Which of the crystals of four elements has the wanted effective electron mass

The goal is an effective electron mass of 0.330 mₑ, with a tolerance of 0.030 mₑ, among 9 crystals of four elements. We work through them one by one with PBEsol calculations in VASP.

The table below lists the minimum direct gap for every candidate, taken from earlier calculations.

\begin{tabular}{lrr}
\hline
candidate & structure & minimum direct gap (eV) \\
\hline
Hf3Ti3N4O6 & Cm & 2.061 \\
Ba3Sn4PbO12 & Pmm2 & 1.276 \\
LaYSc2O6 & I-42m & 3.234 \\
ZnPb4TeSe4 & P3m1 & 0.955 \\
Ca2ZrHfO6 & I4/m & 3.907 \\
Zn3HgSe2S2 & Amm2 & 0.711 \\
Hg2SiH2O5 & Imm2 & 1.060 \\
KAs4ClO6 & P6/mmm & 3.333 \\
MgZrAlIr & F-43m & 1.439 \\
\hline
\end{tabular}

For crystals of four elements, the minimum direct gap and the effective electron mass have mostly risen together in earlier results: a larger minimum direct gap, a larger effective electron mass. That tells us where to look next. The first candidate is Zn3HgSe2S2, which gives 0.079 mₑ. The result is below the target, so we pick a crystal with a larger minimum direct gap, namely MgZrAlIr at 1.439 eV, and get 1.214 mₑ. A straight line through the last two results puts the target at a minimum direct gap of about 0.872 eV. Of the crystals left, ZnPb4TeSe4 comes nearest with 0.955 eV, and it gives 0.217 mₑ. The linear estimate says a minimum direct gap of about 1.010 eV. The best match left is Hg2SiH2O5, with 1.060 eV, and it comes out at 0.312 mₑ. Since the result is within the tolerance of the target value, this is the crystal we wanted.